For TiAlIrRu (P4mm), the biaxial strain in the (110) plane is sought at which the mean nearest-neighbour distance equals 2.590 Å within 0.001 Å. All runs use PBEsol in GPAW. Calculations are available only at the following settings: 0, +1.2, +2.4 and +3.6 %.

The first run, at 0 %, gives 2.601 Å. Too high a value at the very first setting, which lies at one end of the range, leaves settings on one side only. Of these, +2.4 % is tried next and gives 2.590 Å. The search is complete after two runs, since the result lies within the tolerance.